## A target volume per atom among crystals of space group Pmm2

Among 13 crystals of space group Pmm2, which has a volume per atom of 24.40 Å³? We accept a deviation of 0.60 Å³. The volume per atom comes from PBE+D3(BJ) calculations in VASP, one candidate at a time.

The candidates and their known mean atomic mass are as follows.

| candidate | mean atomic mass (u) |
|---|---|
| CaTiCl2O2 | 31.8 |
| NaAuICl | 95.6 |
| AlCuSeO | 46.4 |
| AlB7N8 | 13.4 |
| HfTiGe2O8 | 41.6 |
| Al2B2AsPN2 | 26.2 |
| MgSnI2O2 | 71.5 |
| ZrTaGe2O8 | 45.5 |
| InAgSeO | 79.4 |
| MgPbI2Br2 | 107.5 |
| ReMo3S8 | 60.9 |
| Ni2PBr2Cl | 57.3 |
| HfReWMoSe8 | 106.4 |

For crystals of space group Pmm2, earlier results show that a higher mean atomic mass mostly goes with a larger volume per atom. This guides the choice.

The first calculation, for NaAuICl, gives a volume per atom of 26.54 Å³. This lies above the target. We move to a lower mean atomic mass and pick InAgSeO (79.4 u). It gives 24.80 Å³. This is the crystal we looked for.